### Adjusting share of Se replaced by Te to reach a target lattice parameter a in MgSe (rock salt)

This search looks for the share of Se replaced by Te that brings the lattice parameter a of MgSe (rock salt) to 5.583 Å within 0.020 Å. All runs use PBEsol in VASP. The available settings are 0, 25, 50, 75 and 100 %, and runs at settings in between are not possible.

Starting at 0 %, the calculation gives 5.448 Å. Too low at the extreme setting means the remaining settings are all on one side. The next run uses 25 % and returns 5.579 Å. This lies within the tolerance, so the search ends here.